**Share of Mg replaced by Zn and the Young's modulus of Mg4SiSnO8 (F-43m)**

Target: a Young's modulus of 175.63 GPa for Mg4SiSnO8 (F-43m), within 4.00 GPa. Variable: share of Mg replaced by Zn. Method: PBEsol in the unnamed plane-wave code. Only the following settings are available: 25, 50, 75 and 100 %.

The first run is at 75 %. It gives 146.96 GPa. Too low. A single run cannot tell which way to go. The next run is at 25 %: 184.96 GPa. Between 25 % and 75 % the value crosses the target. The run at 50 % gives 165.30 GPa. The target of 175.63 GPa sits between two neighbouring settings, 25 % and 50 %. Neither result is within the tolerance. The best available choice is 25 %, which gives 184.96 GPa. A linear estimate places the target at about 37 %.

For reference, all runs are shown below in order of execution.

| share replaced (%) | Young's modulus (GPa) |
|---|---|
| 75 | 146.96 |
| 25 | 184.96 |
| 50 | 165.30 |